Target: an effective hole mass of 0.45 mₑ, within 0.05 mₑ. Candidates: 13 crystals that contain tellurium. Each is calculated in turn with rSCAN, using GPAW. Known band gaps of the candidates, from earlier calculations:

| candidate | structure | band gap (eV) |
|---|---|---|
| MgZn2Te3 | P3m1 | 1.860 |
| ZnGa2Te4 | I-4 | 1.468 |
| ZnCdTe2 | P3m1 | 1.214 |
| Cs2TeBr6 | Fm-3m | 2.233 |
| TaCu3Te4 | P-43m | 1.310 |
| ZnGaInTe4 | I-4 | 1.399 |
| BaTe | rock salt | 1.916 |
| CdTe | zinc blende | 1.131 |
| ZnTe | zinc blende | 1.804 |
| Ga4TeSeS2 | Pm | 1.491 |
| MgTe2 | Pa-3 | 1.399 |
| Zn3Te2Se | P3m1 | 1.096 |
| Na2TeBr6 | Fm-3m | 2.002 |

For crystals that contain tellurium, a larger band gap has mostly gone with a larger effective hole mass in earlier results, and the choice follows this.

The first candidate is ZnTe. Its effective hole mass comes out as 0.22 mₑ.

Since the value is too low, the next candidate has a larger band gap: Na2TeBr6, with 2.002 eV. Result: 1.41 mₑ.

A linear estimate puts the target at a band gap of about 1.842 eV. MgZn2Te3, at 1.860 eV, is the nearest remaining candidate and gives 0.28 mₑ.

Linear estimate from the last two results: band gap about 1.881 eV. The nearest remaining candidate, BaTe at 1.916 eV, gives 0.41 mₑ.

This is the crystal sought, and the search stops here after four runs.